## Matching a target net spin moment per atom within films with (110) faces that contain palladium

This brief looks among 12 films with (110) faces that contain palladium for one with a net spin moment per atom of 1.24 μB, with a tolerance of 0.04 μB. Runs use PBEsol in VASP, one candidate at a time. For each candidate, the density of states near the Fermi level is already known from earlier calculations:

| candidate | crystal structure | film | DOS within 0.2 eV of the Fermi level (states/eV per atom) |
|---|---|---|---|
| CoNi2Pd2(110) | I4mm | 3.7 Å | 1.522 |
| Mn2CoPd(110) | P4/mmm | 4.1 Å | 1.127 |
| Co4PdIr(110) | – | 7 Å, Ir at the surface | 1.296 |
| Co4CuPd(110) | – | 7 Å, Cu at the surface | 0.946 |
| CoPd(110) | Pmmm | 6.4 Å | 1.146 |
| NiPd(110) | P4/mmm | 11.3 Å | 1.602 |
| Co5Pd2(110) | – | 9 Å, Pd at the surface | 1.101 |
| Co3Pd2(110) | I4/mmm | 5.5 Å | 1.216 |
| Mn2CrFePd2Si2(110) | – | 8 Å, Cr at the surface | 0.535 |
| CoNiPd2(110) | Pmm2 | 6.4 Å | 1.338 |
| Ni3Pd(110) | Pmmm | 6.2 Å | 1.817 |
| Fe2PdPt(110) | Pmmm | 6.5 Å | 0.869 |

Within films with (110) faces that contain palladium, earlier results link a higher density of states near the Fermi level to a smaller net spin moment per atom in most cases. I let this steer the search.

I start with Mn2CrFePd2Si2(110), which gives 1.53 μB.

The result is above the target. Next is Fe2PdPt(110), whose density of states near the Fermi level is higher at 0.869 states/eV per atom. It gives 1.71 μB.

Fe2PdPt(110) moved the result further from the target, so the density of states near the Fermi level alone is not a reliable guide. Since the value is too high, the next candidate should have a higher density of states near the Fermi level. We take Co3Pd2(110) (1.216 states/eV per atom) and find 1.27 μB.

This crystal meets the target, which ends the search after three runs.